The aim is to find which of 13 point defects in crystals that contain zinc has a maximum gap near the Fermi level of 1.530 eV, within 0.060 eV. The maximum gap near the Fermi level is calculated with PBE in SIESTA, one candidate at a time.

The table lists the change in volume per atom of the candidates, taken from earlier calculations.

```
candidate	crystal structure	defect	change in volume (%)
Zn3CdSeS3	P3m1	Mg-doped, +3% biaxial strain in the (0001) plane, cell of 32 atoms	0.48
Zn3P2S8	P-4n2	Al-doped, cell of 26 atoms	-0.01
ZnS	zinc blende	12.5% P	0.24
HfZnCu2S4	I-4	Ag-doped, cell of 32 atoms	1.74
MnZn5Se6	Pmm2	Te-doped, cell of 24 atoms	1.93
InGaZnO4	R3m	F-doped, cell of 28 atoms	2.28
MgZnO2	P3m1	12.5% Ga	1.11
Ba4MgZnAs4	I222	12.5% Cs	1.64
MgZn3O4	P3m1	8.33% In	2.97
ZnTe	zinc blende	Cl-doped, cell of 32 atoms	0.15
Zn2SeS	P-4m2	Sb-doped, +3% biaxial strain in the (001) plane, cell of 32 atoms	1.42
LiZnN	half-Heusler	Mg-doped, cell of 48 atoms	2.63
Mg6ZnO7	R-3m	4.76% N	0.76
```

For point defects in crystals that contain zinc, earlier results show that a larger change in volume per atom mostly goes with a smaller maximum gap near the Fermi level, and the choice of candidates follows this. The maximum gap near the Fermi level of ZnS with 12.5% P, the first candidate, comes out as 1.787 eV. The value is above the target. A candidate with a larger change in volume per atom, Mg6ZnO7 with 4.76% N at 0.76 %, gives 2.457 eV. The result for Mg6ZnO7 with 4.76% N moved away from the target, against the rule of thumb, so the change in volume per atom does not decide alone. The search continues. Since the value exceeds the target, F-doped InGaZnO4 follows, with a larger change in volume per atom (2.28 %) and a result of 0.977 eV. A straight line through the last two results puts the target at a change in volume per atom of about 1.71 %. Of those left, Ag-doped HfZnCu2S4 comes nearest (1.74 %) and gives 1.361 eV. A straight line through the last two points meets the target at a change in volume per atom of about 1.50 %, so Sb-doped Zn2SeS (1.42 %) is next. It gives 1.019 eV. The rule of thumb fails for Sb-doped Zn2SeS, whose result moved away from the target. So the change in volume per atom alone does not determine the outcome. The search continues. Since the value falls short of the target, MgZnO2 with 12.5% Ga follows, with a smaller change in volume per atom (1.11 %) and a result of 1.544 eV. The result is within tolerance, and the search ends with this crystal after six runs.